At what biaxial strain in the (100) plane does LuGe2 (Cmmm) reach a volume per atom of 19.519 Å³, to within 0.050 Å³? Calculations with PBEsol in the unnamed plane-wave code answer this. We can run calculations at -2, -1, 0, +1 and +2 % and at no other settings.

The first run, at 0 %, gives 19.247 Å³.

So far the result is too low, and we know that stretching a crystal usually gives it more volume. That points to +1 % as the next setting. It gives 19.496 Å³. That is within the tolerance, and the search is complete.